Which of 14 crystals of space group Pmm2 has a net spin moment per atom of 1.063 μB, within 0.050 μB? I calculate the net spin moment per atom one candidate at a time with r2SCAN in VASP. All calculations start from structures relaxed with PBE. Known densities of states near the Fermi level from earlier calculations, one per candidate:

| candidate | DOS within 0.2 eV of the Fermi level (states/eV per atom) |
|---|---|
| CoNiSi2 | 0.244 |
| Fe3Ni5 | 0.844 |
| ZrHf2CrN4 | 0.353 |
| Ti3Al3Ru2 | 0.606 |
| CoNiPt2 | 0.912 |
| MnAuIr2 | 0.834 |
| Zr2HfVN4 | 0.295 |
| MnNi2Au | 0.700 |
| FeCoNi2 | 0.896 |
| CoNiCu2 | 0.661 |
| TiSiSnC | 0.410 |
| MnCoPd3Pt3 | 0.726 |
| TaCrN2 | 0.493 |
| TiRuPb2O6 | 0.139 |

Among crystals of space group Pmm2, a higher density of states near the Fermi level has mostly gone with a larger net spin moment per atom in earlier results. This guides which candidate I try next.

The first candidate is CoNiSi2, and its net spin moment per atom comes out as 0.115 μB. Below the target, so the next candidate should have a higher density of states near the Fermi level. MnCoPd3Pt3, at 0.726 states/eV per atom, gives 1.028 μB. It matches the target of 1.063 μB, and I stop after two runs.